Which of 10 crystals that contain indium has an effective electron mass of 0.545 mₑ, within 0.020 mₑ? To answer this, we calculate the effective electron mass with PBE in VASP, one candidate at a time. Earlier calculations already give the band gap of each candidate, as listed in the table below.

| candidate | structure | band gap (eV) |
|---|---|---|
| Al8GaInSb10 | Cm | 0.74 |
| Al2InAsP2 | P3m1 | 0.82 |
| Al2In2SiO8 | C2/m | 1.67 |
| Ga2InP3 | Imm2 | 1.03 |
| Al2In2SbAs2P | C2 | 0.55 |
| Sc4AlInN6 | C2/m | 0.91 |
| BaSrIn2O5 | Cm | 0.95 |
| ScInSi2O7 | C2 | 3.48 |
| AlIn5P6 | P-4m2 | 0.76 |
| Al4GaIn2As7 | Imm2 | 0.54 |

Since earlier results for crystals that contain indium show that a larger band gap mostly goes with a larger effective electron mass, we can use the band gap to guide the choice.

Our first choice is BaSrIn2O5, and its effective electron mass turns out to be 0.267 mₑ. Below the target: a larger band gap is needed, and Al2In2SiO8, at 1.67 eV, gives 0.317 mₑ. As the value falls short of the target, a crystal with a larger band gap is chosen next. This is ScInSi2O7, at 3.48 eV, and the result is 0.532 mₑ. With this result the search ends: this crystal is the one that was looked for.